To find the strain along [11-20] under uniaxial stress at which the mean nearest-neighbour distance of GaP (wurtzite) comes to 2.3819 Å (within 0.0001 Å), I did a series of PBE calculations with the unnamed code. The setup allows runs at -1.2, 0, +1.2 and +2.4 %, but not at any other setting.

I started at 0 %, which gave 2.3814 Å.

With the current value too low, and given that stretching a crystal usually moves its atoms apart, the sensible next step was +1.2 %. It produced 2.3819 Å.

That was close enough, so the search ended after two runs.